**Finding the pressure at which Zr3Al (Cu3Au type) reaches a target density**

The question is at which pressure the density of Zr3Al (Cu3Au type) reaches 6.37 g/cm³, within 0.02 g/cm³. This can be answered with calculations using PBE in VASP. Of all the settings one might want, only 0, 2, 4, 6 and 8 GPa can actually be computed.

Starting at 0 GPa, the calculation gives 5.94 g/cm³. So far the result is too low, and because pressure raises the density, the search moves to 4 GPa. That run gives 6.16 g/cm³. The linear estimate from the last two runs is about 7.8 GPa. The nearest setting I can use is 8 GPa, and it gives 6.37 g/cm³. This result is close enough to 6.37 g/cm³, and the search ends after three runs.